## Required pressure for a given lattice parameter c of Au5Sn (R32)

Goal: find the pressure that brings the lattice parameter c of Au5Sn (R32) to 14.0036 Å within 0.0200 Å, using r2SCAN+rVV10 calculations in the unnamed code. My runs are limited to 0, 5, 10, 15 and 20 GPa.

My first setting was 10 GPa, which gives 14.1652 Å.
It is known that pressure usually shortens the lattice parameters. The value I have is too high, so I stepped to 15 GPa on the appropriate side and obtained 14.0572 Å.
Closer, but still short of the target. Going further, to 20 GPa, gives 13.9601 Å.
I found no setting that works. 15 GPa and 20 GPa are adjacent settings whose results bracket 14.0036 Å, yet both miss it by more than the tolerance. The nearer one is 20 GPa, at 13.9601 Å. Linear interpolation puts the target at roughly 17.8 GPa.